# Search among crystals that contain gold for a specified value of the density

The task is to identify which of 9 crystals that contain gold has a density of 10.5 g/cm³ within 0.3 g/cm³. Candidates are calculated one after another with PBEsol, using GPAW.

Known values of the mean atomic mass are collected for every candidate in the table below.

<table>
<tr><th>candidate</th><th>structure</th><th>mean atomic mass (u)</th></tr>
<tr><td>InAuTeSe</td><td>P4mm</td><td>130</td></tr>
<tr><td>GaAuSe2</td><td>P-3m1</td><td>106</td></tr>
<tr><td>K2AuWF6</td><td>Fm-3m</td><td>57</td></tr>
<tr><td>Cs2AuAsCl6</td><td>Fm-3m</td><td>75</td></tr>
<tr><td>NiAu3Sn4</td><td>P-3m1</td><td>141</td></tr>
<tr><td>NaAuS</td><td>P6_3/mmc</td><td>84</td></tr>
<tr><td>GaAu4Pb</td><td>R3</td><td>177</td></tr>
<tr><td>AlAuIr3B7</td><td>Pm</td><td>73</td></tr>
<tr><td>CaCdAu2</td><td>Heusler</td><td>137</td></tr>
</table>

Among crystals that contain gold, earlier results indicate that the density is mostly higher where the mean atomic mass is higher. This trend was used in selecting candidates.

1. For NiAu3Sn4, the first candidate, the density is calculated to be 11.2 g/cm³.
2. Since the value is too high, the search moves to a lower mean atomic mass. For InAuTeSe, with 130 u, 9.0 g/cm³ is obtained.
3. Based on a straight line through the last two values, the target lies at a mean atomic mass of approximately 138 u. The closest candidate not yet calculated is CaCdAu2, at 137 u, and its result is 11.1 g/cm³.

No further candidate was identified. On the basis of the calculated values and the rule applied throughout the search, a mean atomic mass between 130 u and 137 u would be required, and no untried crystal lies in this range. The closest value obtained was 11.1 g/cm³, for CaCdAu2.